Task: among 11 crystals with the cubic perovskite structure that contain oxygen, locate one whose elastic constant C12 lies within 2.00 GPa of 78.02 GPa. Each candidate gets its own PET-OMAD-S calculation in UPET 0.3.1.

Earlier calculations give the volume per atom for each candidate, listed in the table below.

\begin{tabular}{lr}
\hline
candidate & volume per atom (Å³) \\
\hline
BaZrO3 & 14.6 \\
PbTiO3 & 12.0 \\
CaWO3 & 12.2 \\
CaTiO3 & 11.3 \\
CaNbO3 & 12.6 \\
SrHfO3 & 13.7 \\
BaPbO3 & 15.9 \\
BaWO3 & 13.1 \\
BaTaO3 & 13.5 \\
ZrSnO3 & 14.0 \\
SrTiO3 & 11.8 \\
\hline
\end{tabular}

Within crystals with the cubic perovskite structure that contain oxygen, earlier results show that a larger volume per atom mostly means a lower elastic constant C12. The search relies on this rule for these crystals only.

The calculation for ZrSnO3, our first pick, gives 86.12 GPa. Above target, so a larger volume per atom is next: BaZrO3 (14.6 Å³) gives 77.07 GPa. This crystal fits 78.02 GPa, so the search closes after two runs.